On the strain along [001] under uniaxial stress at which BiSBr (Pnma) attains a set band gap

The strain along [001] under uniaxial stress is to be found at which BiSBr (Pnma) has a band gap of 1.893 eV, within 0.007 eV. Calculations are done with PBE+D4 in CP2K 2026.2. Prior to these calculations, all structures had been relaxed with PBE+D3(BJ). Runs can be performed at the following settings only: -2.4, -1.2, 0, +1.2 and +2.4 %.

The first run is made at 0 %. Result: 1.857 eV. The result falls short of the target. To learn the direction, a second run is made at +2.4 %. It gives 1.920 eV. The last two runs, joined by a straight line, point to about +1.4 %. At +1.2 %, the nearest available, 1.890 eV is obtained. This is within the tolerance of the target, and the search ends.